It is to be determined which of 8 crystals that contain sulfur reaches a minimum direct gap of 2.3 eV, with a tolerance of 0.1 eV. The calculations are run one candidate at a time in VASP, with PBEsol. For each candidate, the mean atomic mass is known beforehand. These values are listed here.

| candidate | structure | mean atomic mass (u) |
|---|---|---|
| AlGaS3 | Cm | 38.58 |
| Na2H2SO | Pm | 16.01 |
| CaS | P6_3/mmc | 36.07 |
| Rb4GeS4 | P-43m | 60.30 |
| CsKMgS2 | P-4m2 | 52.09 |
| Ti2SN2 | Cmc2_1 | 31.16 |
| In4CdP4S | R3m | 72.76 |
| K3NaS2O8 | P-3m1 | 23.74 |

Earlier results for crystals that contain sulfur show that those with a higher mean atomic mass mostly have a smaller minimum direct gap. This was used to guide the choice of candidates. The first candidate is In4CdP4S, for which 0.5 eV is obtained. The result is below the target. CsKMgS2, whose mean atomic mass is lower (52.09 u), is calculated next, and 2.3 eV is obtained. This crystal matches the target of 2.3 eV within the tolerance and is taken as the result of the search.